Matching a target formation energy within crystals that contain niobium

Using PET-MAD-S 1.6 in UPET, I calculate the formation energy of one candidate at a time, looking among 12 crystals that contain niobium for a value of −0.932 eV/atom within 0.050 eV/atom.

The mean atomic mass is already known for each candidate, as listed below.

```
candidate   structure  mean atomic mass (u)
Nb6Si2CN3        Amm2                    56
HfTa2Nb2C5       R-3m                    79
HfNb5N6           R32                    61
TaNbVN3         P-6m2                    61
NbPd2            Immm                   102
Nb6AlBi          Pm-3                    99
TaNbMoP3         Amm2                    77
Ta2Nb3N5         Amm2                    71
Zr2HfNb2N5         Cm                    62
TiTa2NbC4         R3m                    69
Zr2NbN3         P-3m1                    53
TiNb5N6           R32                    50
```

I rely on a trend from earlier results for crystals that contain niobium: those whose mean atomic mass is higher mostly have a formation energy that is higher.

1. The search begins with Zr2NbN3, with a formation energy of −1.696 eV/atom.
2. The result is below the target. Next is HfTa2Nb2C5, whose mean atomic mass is higher at 79 u. It gives −0.814 eV/atom.
3. A linear estimate places the target at about 76 u in mean atomic mass. Among the remaining crystals, TaNbMoP3 (77 u) is nearest. Its result is −0.914 eV/atom.

At −0.914 eV/atom, TaNbMoP3 meets the target of −0.932 eV/atom, after three runs.